This entry determines, by LDA calculations in CP2K, the biaxial strain in the (0001) plane at which In2S3 (R-3m) attains a mean nearest-neighbour distance of 2.5477 Å within 0.0010 Å. I can only run calculations at the following settings: -1.5, -0.75, 0, +0.75 and +1.5 %.

I start at +1.5 % and obtain 2.5730 Å. Because stretching a crystal usually moves its atoms apart, a value that is too high tells me which side to search. I choose +0.75 % and obtain 2.5655 Å. A straight line through the last two runs reaches the target at about -1.03 %. The nearest setting available is -0.75 %, which gives 2.5513 Å. The last step went the right way but not far enough, so I go on to -1.5 %. It gives 2.5444 Å. I end the search without a match. Between -1.5 % and -0.75 %, two neighbouring settings, the result passes 2.5477 Å, yet both fall outside the tolerance. Of the two, -1.5 % comes closest with 2.5444 Å. Interpolating linearly, I place the target at about -1.14 %.